Data for Al3Ni (R-3m): strain normal to the plane against biaxial strain in the (0001) plane

For Al3Ni (R-3m), the biaxial strain in the (0001) plane is to be found at which the strain normal to the plane equals -1.13 % to within 0.10 %. The question is answered by calculations with EAM, using LAMMPS. No settings other than -1.5, -0.75, +0.75 and +1.5 % were considered in the calculations.

At +0.75 %, the first run yields -0.55 %. The next run used +1.5 %, which gave -1.09 %. This setting was chosen on the side indicated by physics, since a crystal that is stretched in a plane usually gets thinner across it and the preceding value was too high. The target -1.13 % is thereby reached within the tolerance, and no further runs were made.